We want the pressure at which Cs2IF (R-3m) has a change in volume per atom of -16.513 %, with a tolerance of 0.800 %. Each run is a MACE-MPA-0 calculation in MACE. The available settings are 1.5, 3, 4.5 and 6 GPa. Values between them cannot be run.

Starting at 1.5 GPa, the calculation gives -8.434 %. The result of the first run, made at the edge of the range of settings, was above the target. This leaves settings on one side only. Of these, 4.5 GPa is run next, with the result -18.452 %. The target is between what 1.5 GPa and 4.5 GPa give. The next setting, 3 GPa, lies between them and gives -14.486 %. The target of -16.513 % lies between the results of 3 GPa and 4.5 GPa. These two settings are neighbours, so there is nothing left to try between them, and neither result is within the tolerance. The closer result belongs to 4.5 GPa, at -18.452 %. By linear interpolation, the target would be reached at about 3.8 GPa.